This section finds the strain along [010] under uniaxial stress that gives Ga4SbAs2P (Amm2) a volume per atom of 24.570 Å³. The tolerance is 0.020 Å³. GFN1-xTB calculations in tblite are used. The available settings are -2, -1, 0, +1 and +2 %. No other settings can be run.

First run: 0 %, giving 24.810 Å³. The current result is too high. It is known that stretching a crystal usually gives it more volume. This points to -1 %, which gives 24.700 Å³. A linear estimate from the last two runs puts the target near -2.2 %. We run at -2 %, the closest setting, and get 24.584 Å³. This value is within the tolerance of the target. The search took three runs in total.